To identify which of 10 crystals that contain germanium had a mean nearest-neighbour distance of 1.71 Å within 0.03 Å, the candidates were calculated individually with SevenNet-0 in SevenNet. The mean atomic mass of each candidate was already known and is listed in the following table.

\begin{tabular}{lrr}
\hline
candidate & structure & mean atomic mass (u) \\
\hline
Si7Ge4Pb & Cm & 57.86 \\
SiGeO4 & Fmmm & 27.45 \\
ZrTiGe2O6 & Pmm2 & 38.03 \\
La4InGe4Sn & P4/m & 107.97 \\
Ti2PdRuGe4 & Pm & 74.22 \\
CoNiSiGe & Pmm2 & 54.59 \\
Si5GeN8 & R-3m & 23.22 \\
Si7Ge3 & Cm & 41.45 \\
SiGe7 & P3m1 & 67.06 \\
GeO2 & P6\_3/mmc & 34.88 \\
\hline
\end{tabular}

For crystals that contain germanium, previous results indicated that the mean atomic mass and the mean nearest-neighbour distance mostly rose together, those with a higher mean atomic mass having a larger mean nearest-neighbour distance. This informed the selection. The first candidate was La4InGe4Sn, whose mean nearest-neighbour distance came out as 2.90 Å. Being too high, the result led to the choice of GeO2, a crystal with a lower mean atomic mass of 34.88 u, which yielded 1.73 Å. This crystal satisfied the requirement of 1.71 Å, and the search closed after two runs.